Search among crystals of space group P2_1/c for a target band gap

Goal: among 9 crystals of space group P2_1/c, a crystal with a band gap of 8.9 eV (within 0.2 eV). Each candidate was run singly with PBE0@PBE in GPAW. The crystal structures had been relaxed with r2SCAN before these calculations.

Listed below is the mean atomic mass of each candidate, known in advance.

```
candidate,mean atomic mass (u)
YNbO4,40.97
RbBSe3,66.64
NaHSeO4,23.85
Na3YCl6,37.06
NaTeHO4,30.80
ZrO2,41.07
HfSnO4,60.20
Li2SO4,15.71
HgP4,64.90
```

Previous results for crystals of space group P2_1/c had shown that the band gap was mostly smaller where the mean atomic mass was higher. This was used to pick candidates.

Run 1 was on RbBSe3. The band gap came to 3.3 eV. Since the value was too low, the next candidate needed a lower mean atomic mass. Li2SO4, at 15.71 u, was run and gave 8.9 eV. Its result lay within the tolerance, so this was the crystal looked for. The search ended after two runs.